The biaxial strain in the (001) plane is varied until the minimum direct gap of SrTiO3 (cubic perovskite) comes to 2.005 eV, within 0.009 eV. The runs use PBEsol in Quantum ESPRESSO. Only 0, +1.5, +3 and +4.5 % are possible as settings for the runs.

The search starts at +3 %. The result is 2.069 eV. The value is too high. With only one run the direction is unknown, so the next run is at +1.5 %. It gives 2.131 eV. A straight line through the last two runs reaches the target at about +4.5 %. The nearest available setting is +4.5 %, which gives 2.010 eV. That lies within the tolerance around the target of 2.005 eV. The search stops here.